**Looking through crystals that contain aluminium for the target maximum zone-centre phonon frequency without LO shift**

Task: among 8 crystals that contain aluminium, locate one whose maximum zone-centre phonon frequency without LO shift lies within 20 cm⁻¹ of 328 cm⁻¹. Each candidate gets its own PBE calculation in the unnamed plane-wave code. The mean nearest-neighbour distances of the candidates come from earlier calculations and are listed below.

```
candidate           mean nearest-neighbour distance (Å)
AlW2N (P6_3/mmc)                                  2.341
Al3In (Cu3Au type)                                3.011
Al2NiB6 (R-3m)                                    1.924
AlNiCu2 (F-43m)                                   2.504
HfNbAlC (P-3m1)                                   2.393
LuAlO3 (R32)                                      2.012
AlBP2 (R3m)                                       2.090
Al2O3 (C2/m)                                      1.803
```

The choice follows a trend from earlier results: in crystals that contain aluminium, the mean nearest-neighbour distance and maximum zone-centre phonon frequency without LO shift mostly move in opposite directions, so a larger mean nearest-neighbour distance points to a lower maximum zone-centre phonon frequency without LO shift.

The calculation for Al2O3, our first pick, gives 803 cm⁻¹. The result lies above the target. Next is AlNiCu2, whose mean nearest-neighbour distance is larger (2.504 Å), and it yields 297 cm⁻¹. From the last two results, a straight line places the target at a mean nearest-neighbour distance of about 2.461 Å. HfNbAlC, with 2.393 Å, lies closest and yields 611 cm⁻¹. The search ends with no match after three runs. Judging by the results and the guiding rule, the wanted mean nearest-neighbour distance lies between 2.393 Å and 2.504 Å, but the untried candidates offer nothing there. The best result remains 297 cm⁻¹ for AlNiCu2.